Finding the biaxial strain in the (10-10) plane that gives ScAlO3 (R32) the wanted in-plane stress

Question: at which biaxial strain in the (10-10) plane does ScAlO3 (R32) reach an in-plane stress of −2.8 GPa, to within 0.6 GPa? The answer comes from rigid-ion Morse calculations run in LAMMPS 22 Jul 2025. The available runs cover -1.5, -0.75, +0.75 and +1.5 %, and nothing in between or beyond.

We start at +1.5 %, which gives 5.5 GPa. So far the result is too high. We know that more stretching needs more tensile stress, so the search moves to −0.75 %. That run gives −3.0 GPa. That counts as a match for the target, and the search ends here after two runs. By interpolation between runs, the setting for exactly −2.8 GPa is about −0.697 %.